Finding the biaxial strain in the (100) plane at which Zn3CdSe4 (Pmm2) reaches a chosen density

At what biaxial strain in the (100) plane does the density of Zn3CdSe4 (Pmm2) come to 5.030 g/cm³, within 0.010 g/cm³? Calculations with SevenNet-0 in SevenNet will settle this. The calculations are limited to a fixed set of settings, namely 0, +1.2, +2.4 and +3.6 %, and no values in between are available.

The first run, at 0 %, gives 5.163 g/cm³. The value so far is too high. Since stretching a crystal usually lowers its density, the next setting should lie on the side this indicates, and so we take +2.4 %, which gives 5.027 g/cm³. This result is within the tolerance, so the search is finished. Interpolated between the runs, the exact value of 5.030 g/cm³ would lie near +2.35 %.